### Finding the share of P replaced by Sb that gives AlGaAsP (R3m) a chosen band gap

For AlGaAsP (R3m), we look for the share of P replaced by Sb at which the band gap comes to 1.97 eV, within 0.06 eV. Each run is a calculation with G0W0@r2SCAN in VASP. These calculations start from structures that had been relaxed with PBEsol, not with the method used for the values themselves. Calculations are available only at the following settings: 0, 33.3, 66.7 and 100 %.

A first run at 100 % yields 1.14 eV.

Since the first run already sat at one end of the range of settings and its value was too low, the remaining candidates all lie on one side of it. Of these, 33.3 % comes next, and it gives 1.82 eV.

The last step went the right way but not far enough, so the next run is at 0 %, further on. It gives 2.13 eV.

No available setting meets the target. The neighbouring settings 0 % and 33.3 % give results on either side of 1.97 eV, yet both fall outside the tolerance. The nearest is 33.3 %, with 1.82 eV, and linear interpolation between the two places the target at about 17 %.